This part of the data set asks at which share of Cu replaced by Pt the lattice parameter b of TaAl2Cu (I4/mmm) reaches 5.4881 Å, within 0.0100 Å. The answer comes from calculations with PBE in VASP. Within this data set, results can only be looked up at 0, 25, 50, 75 and 100 %.

The search starts at 75 %, where the result is 5.6627 Å. This is too high. With one run it is not yet clear which way to go, so a second run is made at 25 %. It gives 5.4264 Å. One of the runs at 25 % and 75 % is above the target and the other below, so 50 % is tried next. It gives 5.4864 Å. This is within the tolerance, and the search ends after three runs. If one interpolates between the runs, a value of exactly 5.4881 Å corresponds to about 50.2 %.